### Finding a crystal with a target shear modulus among crystals that contain gallium

The aim is to find which of 13 crystals that contain gallium has a shear modulus of 20.23 GPa within 2.00 GPa. Calculations with PET-OMat-S in UPET 0.3.1 treat the candidates one after the other. The table below gives the formation energy of every candidate from earlier calculations.

```json
[
  {"candidate": "AlGa3Sb2As2 (P3m1)", "formation energy (eV/atom)": -0.2080},
  {"candidate": "GaFe2Co3 (P4/mmm)", "formation energy (eV/atom)": -0.1368},
  {"candidate": "AlGaAsP (I2_12_12_1)", "formation energy (eV/atom)": -0.4567},
  {"candidate": "Al2Ga2Sb3As (Cm)", "formation energy (eV/atom)": -0.2005},
  {"candidate": "Sc4AlGa3N8 (P3m1)", "formation energy (eV/atom)": -1.1766},
  {"candidate": "AlGaInAs3 (Pc)", "formation energy (eV/atom)": -0.3337},
  {"candidate": "AlGaIn3Sb5 (P1)", "formation energy (eV/atom)": -0.1173},
  {"candidate": "AlGa2InSb4 (P1)", "formation energy (eV/atom)": -0.1257},
  {"candidate": "GaAl3As4 (Pm-3m)", "formation energy (eV/atom)": -0.1413},
  {"candidate": "AlGaIn2SeS5 (P1)", "formation energy (eV/atom)": -0.6025},
  {"candidate": "MnGaPtRu (F-43m)", "formation energy (eV/atom)": -0.3692},
  {"candidate": "Sc4GaN5 (R3m)", "formation energy (eV/atom)": -1.4010},
  {"candidate": "GaIn3Bi4 (P-43m)", "formation energy (eV/atom)": 0.0404}
]
```

The choice of candidates follows a trend seen in earlier results for crystals that contain gallium. In these, a higher formation energy usually comes with a lower shear modulus.

For AlGaIn2SeS5, the first candidate, the calculation gives 25.27 GPa.

Since the result is too high, the next candidate has a higher formation energy. AlGaAsP (-0.4567 eV/atom) gives 43.32 GPa.

The rule of thumb fails for AlGaAsP, whose result lies further from the target. The formation energy alone thus does not determine the result, and we continue. To bring the value down, we move to GaIn3Bi4, which has a higher formation energy (0.0404 eV/atom). Its result is 12.98 GPa.

A straight line through the last two results puts the target at a formation energy of about -0.0784 eV/atom. Of the remaining candidates, AlGaIn3Sb5 comes closest (-0.1173 eV/atom) and gives 21.10 GPa.

With this result inside the tolerance, the search identifies this crystal and concludes after four runs.